**Matching a desired band gap across crystals of four elements**

Calculations with VASP at the mBJ level are applied to 14 crystals of four elements, one at a time, to find a crystal whose band gap is 1.51 eV within 0.20 eV. Before these calculations, all structures were relaxed using r2SCAN.

Listed below is the known mean atomic mass of each candidate crystal.

```
candidate  structure  mean atomic mass (u)
SrCaZn4P4       C2/m                  51.3
MgZn2CdO4       Amm2                  41.4
Li2TaNbO6         R3                  38.4
Zn4TeSe2S      I-42m                  72.4
Rb2KAsF6       Fm-3m                  39.9
NbAlSn2O6       Amm2                  45.3
Zn2BeSeS2      I-4m2                  47.1
Y2GaInO6          R3                  45.8
K2CaC2O6        R-3m                  21.7
Ca2HgB2O6       R-3m                  36.2
HgSnH2O4      Pmc2_1                  48.2
SiGe2SnO8       Cmmm                  35.0
LuYSi2O7        C2/m                  39.3
ZrSnPb2O6       I4/m                  72.0
```

For crystals of four elements, earlier results show that the mean atomic mass and the band gap mostly move in opposite directions, with a higher mean atomic mass usually coinciding with a smaller band gap, and the search made use of this. The first calculation, for K2CaC2O6, returns 6.71 eV. Too high a result leads next to SrCaZn4P4, whose mean atomic mass of 51.3 u is higher, and the calculation gives 1.46 eV. This value matches the target of 1.51 eV within the tolerance, so this crystal is the one sought.